Our question is this: which biaxial strain in the (0001) plane brings the minimum direct gap of Al4Sb3As (R3m) to 1.520 eV, to within 0.020 eV? To find out, we run calculations with PBE0 in VASP 6.6.1. A different method, PBEsol, was used earlier to relax the crystal structures. We can only run the calculations at the following settings: 0, +1, +2 and +3 %. Values in between are not available.

The calculation at +1 % comes first and gives 1.712 eV.

We are above the target, and one run is not enough to know the direction. So the next run is at +2 %, and it gives 1.517 eV.

That is close enough to the target of 1.520 eV, so the search stops here after two runs.

For exactly 1.520 eV, interpolation between the runs gives a setting of about +1.98 %.